Calculations with PBE in VASP were used to find the share of In replaced by Ga that brings the lattice parameter a of InAs (zinc blende) to 5.97 Å within 0.02 Å. Calculations are available only at 0, 25, 50, 75 and 100 %.

The initial calculation at 0 % yields 6.19 Å.

A value that is too high at the very end of the range leaves only the settings on one side to be tried, and the search accordingly moved to 50 %, where the result was 5.97 Å. This is within the tolerance, and the search ends after two runs.